## Target density among crystals of space group Pm-3m

Among 12 crystals of space group Pm-3m, one with a density of 2.947 g/cm³, within 0.400 g/cm³, is sought. Candidates are calculated one at a time with LDA in VASP 6.6.1. Already known for all candidates is the mean atomic mass:

| candidate | mean atomic mass (u) |
|---|---|
| LaB6 | 29.11 |
| Si | 28.09 |
| GaHg3N | 137.10 |
| TaMo3C4 | 64.61 |
| Li3OF | 11.16 |
| Cd3HgTe4 | 131.03 |
| Hf3TaC4 | 95.56 |
| Al4AsN3 | 28.11 |
| Mn3GaN | 49.71 |
| Sn3PbS4 | 86.45 |
| Ta3MoC4 | 85.86 |
| GaCu3N | 54.87 |

In earlier results for crystals of space group Pm-3m, the density is mostly higher where the mean atomic mass is higher. Candidates are chosen accordingly.

1. First candidate: TaMo3C4, giving 10.466 g/cm³.
2. Too high. Next is Li3OF, whose mean atomic mass is lower at 11.16 u, giving 1.993 g/cm³.
3. A straight line through the last two results puts the target at a mean atomic mass of about 17.18 u. Of those left, Si comes nearest (28.09 u) and gives 2.963 g/cm³.

The result is within the tolerance, and this crystal is the one sought.